Among 11 crystals that contain oxygen, we are looking for a minimum direct gap of 2.917 eV, within 0.200 eV, calculating one candidate after another with GLLB-SC in GPAW 26.7.0. Before these calculations, we relaxed all structures with PBE. Here is the mean atomic mass of each candidate, which we already know:

| candidate | mean atomic mass (u) |
|---|---|
| Ba2TaBiO6 (Pmm2) | 76.1 |
| GeO2 (Pnma) | 34.9 |
| SiGeO4 (I4_1md) | 27.5 |
| Ba2MgB6O12 (R-3) | 26.5 |
| HfTi3O8 (P2) | 37.5 |
| HfPbSO2 (P4/mmm) | 89.9 |
| Ba2ZrTiO6 (Pmm2) | 51.0 |
| KZr2BiO6 (Pmm2) | 52.7 |
| SiO2 (rutile) | 20.0 |
| TiSi3O8 (C2/m) | 21.7 |
| ZnO (rock salt) | 40.7 |

We lean on earlier results for crystals that contain oxygen, in which a higher mean atomic mass mostly goes together with a smaller minimum direct gap.

Our first calculation, for Ba2MgB6O12, gives 9.291 eV. To bring the value down to the target, we chose a crystal with a higher mean atomic mass, namely HfPbSO2 at 89.9 u. The result is 2.771 eV. This is the one we were looking for, found after two runs.